We searched 9 crystals that contain selenium for a crystal whose maximum zone-centre phonon frequency without LO shift equals 250 cm⁻¹ to within 7 cm⁻¹, calculating one candidate at a time with r2SCAN in the unnamed code.

The mean nearest-neighbour distance of each candidate, known from earlier calculations, is listed below.

<table>
<tr><th>candidate</th><th>structure</th><th>mean nearest-neighbour distance (Å)</th></tr>
<tr><td>ScZnAsSe</td><td>R3m</td><td>2.493</td></tr>
<tr><td>GaAgSe2</td><td>I-42d</td><td>2.480</td></tr>
<tr><td>WMoSe6</td><td>P4/n</td><td>2.346</td></tr>
<tr><td>GeSe2</td><td>C222_1</td><td>2.370</td></tr>
<tr><td>ZnCdSeS</td><td>Pmm2</td><td>2.436</td></tr>
<tr><td>SrMnSeO6</td><td>P312</td><td>1.891</td></tr>
<tr><td>AlGaCu2Se2S2</td><td>C2</td><td>2.316</td></tr>
<tr><td>Ga5CuSe8</td><td>F-43m</td><td>2.463</td></tr>
<tr><td>CdHg2Te2Se</td><td>P3m1</td><td>2.760</td></tr>
</table>

Among crystals that contain selenium, earlier results showed that the maximum zone-centre phonon frequency without LO shift was mostly lower where the mean nearest-neighbour distance was larger, and candidates were chosen accordingly. A first calculation for GaAgSe2 yielded a maximum zone-centre phonon frequency without LO shift of 240 cm⁻¹. The next candidate, Ga5CuSe8, was chosen for its smaller mean nearest-neighbour distance of 2.463 Å, because the previous value was too low. It gave 249 cm⁻¹. This matched the target of 250 cm⁻¹ within the tolerance, so this crystal was the one being looked for.